Search over pressure for a target volume per atom of CoSi2 (fluorite)

For CoSi2 (fluorite), the pressure was sought at which the volume per atom equalled 12.24 Å³ to within 0.05 Å³. The volume per atom was calculated with PET-OMat-S using UPET 0.3.1. No settings other than 0, 5, 10 and 15 GPa could be used for the runs.

The search began at 0 GPa, where the result was 12.81 Å³.

The current value was too high, and because pressure lowers the volume per atom, the search turned to the side this implied. At 10 GPa the result was 12.27 Å³. As this was within the tolerance, the search stopped at that point.